Below, 11 crystals that contain germanium are examined one at a time until one has a band gap within 0.200 eV of 2.572 eV. Each band gap is calculated with HSE06@PBE in GPAW. All crystal structures were first relaxed with PBE, and the calculations were then done on those structures. The table below gives the mean atomic mass of every candidate, which is known beforehand.

| candidate | structure | mean atomic mass (u) |
|---|---|---|
| HfSiGeN4 | Cm | 48 |
| In2Ge2O7 | C2/m | 44 |
| GeO2 | C2 | 35 |
| Ge2SnTe3 | C2/m | 108 |
| Rb2Ge2I3Cl3 | Pmmm | 80 |
| Y2SiGeO7 | Pm | 36 |
| RbGeI3 | P2_1/m | 108 |
| Li2GeTeO6 | R3 | 31 |
| Zn2GeP2I2 | C2 | 74 |
| YInSiGeO7 | P1 | 38 |
| GeSe4C | Cc | 67 |

The choice is guided by what earlier results show for crystals that contain germanium: where the mean atomic mass is higher, the band gap is mostly smaller.

We start with Rb2Ge2I3Cl3. Its band gap is 0.822 eV. Too low. Moving to a lower mean atomic mass, the search takes In2Ge2O7, at 44 u, which returns 3.441 eV. The last two results, joined by a straight line, suggest a mean atomic mass of about 56 u. Among those left, HfSiGeN4 (48 u) is closest. The result is 2.617 eV. This is the crystal we were looking for, and the search ends here.